## A search among crystals that contain oxygen for a wanted volume per atom

Among 13 crystals that contain oxygen, which one has a volume per atom of 24.3 Å³, within 0.6 Å³? To answer this, we calculate the volume per atom with PBE in VASP 6.6.1, one candidate after another. We already know the mean atomic mass of all candidates. It is listed below.

```json
[
  {"candidate": "ZnTlO2", "structure": "P4/mmm", "mean atomic mass (u)": 75.44},
  {"candidate": "Zn2O5", "structure": "P-3m1", "mean atomic mass (u)": 30.11},
  {"candidate": "Cu3O", "structure": "Fm-3m", "mean atomic mass (u)": 51.66},
  {"candidate": "PbO", "structure": "Pca2_1", "mean atomic mass (u)": 111.60},
  {"candidate": "YNb2O5", "structure": "P6/mmm", "mean atomic mass (u)": 44.34},
  {"candidate": "MgO", "structure": "I4/mmm", "mean atomic mass (u)": 20.15},
  {"candidate": "Al6O", "structure": "P312", "mean atomic mass (u)": 25.41},
  {"candidate": "Ho2O", "structure": "I4/mmm", "mean atomic mass (u)": 115.29},
  {"candidate": "MgSiH6O6", "structure": "P2_1", "mean atomic mass (u)": 11.03},
  {"candidate": "Mg2Ti3O3", "structure": "P-62m", "mean atomic mass (u)": 30.03},
  {"candidate": "In2Ge2O7", "structure": "C2/m", "mean atomic mass (u)": 44.26},
  {"candidate": "Ca4AlO", "structure": "P4/mmm", "mean atomic mass (u)": 33.88},
  {"candidate": "Ho2O", "structure": "C2/c", "mean atomic mass (u)": 115.29}
]
```

The choice is guided by a trend. For crystals that contain oxygen, those with a higher mean atomic mass mostly show a larger volume per atom.

The starting candidate is YNb2O5. The value obtained is 18.6 Å³.

This is too low. The next candidate should have a higher mean atomic mass. We take ZnTlO2, with a mean atomic mass of 75.44 u. It gives 14.3 Å³.

Contrary to the guide, ZnTlO2 took us further from the target. Evidently the mean atomic mass does not decide everything. We go on. To bring the value up, the next candidate has a higher mean atomic mass: Ho2O (I4/mmm) (115.29 u). It returns 24.5 Å³.

This is the crystal we were looking for.